Among 10 crystals of space group Cm, we search for one whose transverse speed of sound equals 2.29 km/s to within 0.08 km/s. Each candidate is calculated in turn with PET-OMAD-S in UPET 0.3.1. Each candidate's mean nearest-neighbour distance is known from earlier calculations. These values are shown below.

```
candidate     mean nearest-neighbour distance (Å)
MgZnSe2                                     2.474
TiWN                                        2.063
AlGa2InAs2N2                                2.109
ZrHf3Si8                                    2.556
Sc5AlN6                                     2.070
AlIn4As3P2                                  2.512
Ta5Sb3As                                    2.720
Cd4TeSe3                                    2.658
Mg2ZnCdSeS3                                 2.405
GaB4As5                                     2.105
```

For crystals of space group Cm, earlier results indicate that the transverse speed of sound is mostly lower where the mean nearest-neighbour distance is larger. This relation helps in choosing which candidate to try. A first calculation on MgZnSe2 yields 2.08 km/s. That falls short of the target, which points to a smaller mean nearest-neighbour distance. The next candidate is Mg2ZnCdSeS3 (2.405 Å), and it yields 2.28 km/s. The search thus ends with this crystal, which matches the target of 2.29 km/s within the tolerance. In total it took two runs.